### The lattice parameter a of WMoO6 (P4/mmm) as a function of the pressure

At which pressure does the lattice parameter a of WMoO6 (P4/mmm) reach 3.7774 Å, within 0.0020 Å? We answer this with r2SCAN calculations in VASP 6.6.1. Runs can be carried out at 0, 2.5, 5 and 7.5 GPa but not in between or beyond these settings.

We start at 7.5 GPa, which gives 3.7644 Å. So far the value is too low. Since pressure usually shortens the lattice parameters, the next run moves to the side that this points to, with 5 GPa, and gives 3.7760 Å. Since this lies within the tolerance, no further runs are needed.